The search determines the pressure at which the mean nearest-neighbour distance of CoIrGe (P6_3/mmc) reaches 2.428 Å to within 0.002 Å, using PET-MAD-S 1.6 calculations in UPET. Values exist only at 0, 3, 6 and 12 GPa, with no intermediate settings.

Initially, at 0 GPa, the value is 2.445 Å. With the current value too high, the search moves to 6 GPa, because pressure usually brings the atoms closer together. This setting gives 2.427 Å. The target of 2.428 Å is thus met within the tolerance.